# Adjusting biaxial strain in the (001) plane to set the minimum direct gap of AlGaO3 (Cm)

Calculations with PBE+D3(BJ) in VASP 6.6.1 were used to find the biaxial strain in the (001) plane that brings the minimum direct gap of AlGaO3 (Cm) to 3.121 eV within 0.020 eV. The structures used in these calculations had previously been relaxed with PBEsol. The computed settings are restricted to -0.75, 0, +0.75 and +1.5 %.

Starting at 0 %, the calculation gives 3.358 eV. As the value is above the target and its dependence on the setting is not yet known, a further run was made at +0.75 %, yielding 3.249 eV. The last two results, connected by a straight line, meet the target at about +1.63 %. At +1.5 %, the closest available setting, the result is 3.127 eV. This value lies within the tolerance of the target, and the search stops here.